The uniaxial stress of MgSn3 (P6_3/mmc) is to be brought to -0.288 GPa, within 0.060 GPa, by a suitable choice of strain along [0001] under uniaxial stress. The calculations use PBE in the unnamed plane-wave code. The choice is limited to -1, -0.5, +0.5 and +1 %, since these are the only settings at which runs can be made.

The search starts at +0.5 %, with a result of 0.331 GPa.

It is known that more stretching needs more tensile stress. As the value obtained so far is too high, the search moves to -1 %, and the result there is -0.575 GPa.

Drawing a straight line through the two latest points puts the target at roughly -0.52 %. At -0.5 %, the nearest available setting, the result is -0.306 GPa.

The result lies within the tolerance, and the search stops here.